We look for a crystal with an ionisation energy of 3.883 eV, within 0.060 eV, among 15 films that contain selenium. Each candidate is calculated separately with PBEsol, using the unnamed plane-wave code. For each candidate, the mean nearest-neighbour distance has been computed before. The following table lists these values.

| candidate | crystal structure | film | mean nearest-neighbour distance (Å) |
|---|---|---|---|
| Ag2SiSe3(100) | Cmc2_1 | 6.0 Å | 2.3633 |
| Zn5Te4Se(11-20) | R3m | 6.4 Å | 2.5280 |
| Sc2SeS2(100) | I-4m2 | 5.7 Å | 2.4253 |
| Zn3Hg3Se4S2(100) | – | 11 Å, S at the surface | 2.3958 |
| Cd4HgTe4Se(100) | Imm2 | 4.5 Å | 2.6778 |
| Zn4CdTe4Se(100) | Imm2 | 4.3 Å | 2.5079 |
| Ge3Sn3Te3SeS2(010) | Cm | 18.6 Å | 2.6661 |
| Mg4Se3S(11-20) | P-6m2 | 6.7 Å | 2.5155 |
| Zn4BeTe2Se3(100) | Imm2 | 6.1 Å | 2.3967 |
| Gd2SeO2(0001) | – | 12 Å, Se at the surface | 2.4558 |
| KNaSe(110) | half-Heusler | 10.3 Å | 2.9721 |
| Zn2Cd3Se2S3(11-20) | R3m | 4.0 Å | 2.3633 |
| ZnSnTeSe(11-20) | R3m | 8.1 Å | 2.5529 |
| ZnInAsSe(11-20) | R3m | 8.3 Å | 2.4682 |
| Pb3Se2S(010) | Immm | 9.1 Å | 2.9252 |

In earlier results for films that contain selenium, candidates with a larger mean nearest-neighbour distance have mostly had a lower ionisation energy. This is used here to narrow the choice.

The first candidate is ZnInAsSe(11-20), and its ionisation energy comes out as 5.287 eV.

As the result exceeds the target, we turn to a crystal with a larger mean nearest-neighbour distance, namely KNaSe(110) (2.9721 Å), which yields 3.852 eV.

This is the crystal the search was looking for, so no further candidates need to be checked.